Screening crystals that contain indium for a given mean nearest-neighbour distance

Using SevenNet 0.13.0 with SevenNet-0, we calculate the mean nearest-neighbour distance of 13 crystals that contain indium one by one until one comes to 1.94 Å, within 0.04 Å.

The table below lists the mean atomic mass of each candidate, which is already known:

```
candidate,structure,mean atomic mass (u)
AlGa2InO6,Cm,38
AlInO3,R3m,38
In3Ni8Bi,P-6m2,85
Sc3In2N5,C2/m,43
La6InHgC2,P4/mmm,117
AlIn3P4,P-43m,62
MgIn2S4,spinel,55
In2Co,I4/mmm,96
GaInO3,R-3,47
GaInTe3,P6_3/mmc,113
ScInCdO4,R3m,48
KInCu,half-Heusler,72
In2Cd5Ag,I4/mmm,112
```

For crystals that contain indium, earlier results link a higher mean atomic mass to a larger mean nearest-neighbour distance in most cases. Candidates are picked with this in mind.

The first candidate is GaInTe3, and its mean nearest-neighbour distance comes out as 2.85 Å.

Too high. The next choice is ScInCdO4, whose mean atomic mass of 48 u is lower, and its result is 2.14 Å.

Since the value is above the target, we turn to AlInO3, with a lower mean atomic mass of 38 u. It returns 1.96 Å.

This crystal falls within the tolerance and is therefore the match. The search took three runs.